For CdGeAs2 (I-42d), the question is which thickness of a film with (110) faces gives a minimum direct gap of 0.87 eV, within 0.02 eV. Calculations with PBE, run in VASP, are used to answer it. All structures were first relaxed with r2SCAN. Only then were the listed properties calculated, with a different method. Calculations are available only at the following settings: 4.2, 8.4, 12.6 and 16.8 Å.

The first run, at 16.8 Å, gives 0.54 eV. Run one used an extreme setting and fell short of the target. With only one direction left to try, 8.4 Å came next and gave 0.86 eV. The value is within the tolerance, which completes the search after two runs.